Searching crystals of space group Pbcn for a chosen mean nearest-neighbour distance

The target is a mean nearest-neighbour distance of 2.111 Å, within 0.010 Å, and the candidates are 11 crystals of space group Pbcn. Calculations with PBE in Quantum ESPRESSO are run for one of them at a time. The table below lists the known mean atomic mass of each candidate.

| candidate | mean atomic mass (u) |
|---|---|
| Y2O3 | 45.2 |
| GeO2 | 34.9 |
| MgH2 | 8.8 |
| SnO2 | 50.2 |
| TaAlO4 | 45.3 |
| ZrO2 | 41.1 |
| In2O3 | 55.5 |
| CdF2 | 50.1 |
| La2O3 | 65.2 |
| Mo2C | 68.0 |
| TiO2 | 26.6 |

Among crystals of space group Pbcn, a higher mean atomic mass has mostly gone with a larger mean nearest-neighbour distance in earlier results. We use this to decide which candidate to try. First we calculate Y2O3 and obtain 2.243 Å. That is too high, so we turn to a crystal with a lower mean atomic mass: TiO2, whose mean atomic mass is 26.6 u. It gives 1.877 Å. Treating the last two results as lying on a straight line, we expect the target near a mean atomic mass of 38.5 u. We take ZrO2, whose mean atomic mass of 41.1 u is closest, and get 2.055 Å. Here the search comes to an end, and without a result. What the computations and the guiding rule tell us is that the mean atomic mass of the wanted crystal lies between 41.1 u and 45.2 u. None of the candidates still untried sits in that range. For reference, the closest we got was 2.055 Å, for ZrO2, across three runs in total.